# Adjusting the band gap of BiSbSe3 (single layer) by biaxial strain in its plane

Using PBE in FLEUR MaX-R8.1, we look for the biaxial strain in its plane at which BiSbSe3 (single layer) reaches a band gap of 0.621 eV, allowing a deviation of 0.010 eV. The crystal structures used here had been relaxed beforehand with PBEsol. It is worth keeping in mind that the runs are limited to a fixed set of settings, namely 0, +0.75, +1.5 and +2.25 %.

A first calculation at 0 % yields 0.692 eV. Since the first run, made at the end of the range, gave a value that was too high, every setting that could lower it lies on the same side. We take +0.75 % next and find 0.625 eV. With this value inside the tolerance, the search is complete after two runs.